For Si3GeC4 (P3m1), the biaxial strain in the (0001) plane is sought at which the density equals 4.01 g/cm³ to within 0.01 g/cm³. The runs are done with r2SCAN in VASP 6.6.1. The available settings are limited to -1.5, -1, -0.5 and 0 %.

The first run, at 0 %, gives 3.97 g/cm³.

So far the value was too low. The next setting, -1 %, lies on the side indicated by the fact that stretching a crystal usually lowers its density. Its result was 4.04 g/cm³.

A linear estimate from the last two results puts the target near -0.57 %. The closest setting is -0.5 %, which gives 4.01 g/cm³.

This meets the target of 4.01 g/cm³ within the tolerance, and the search stops after three runs.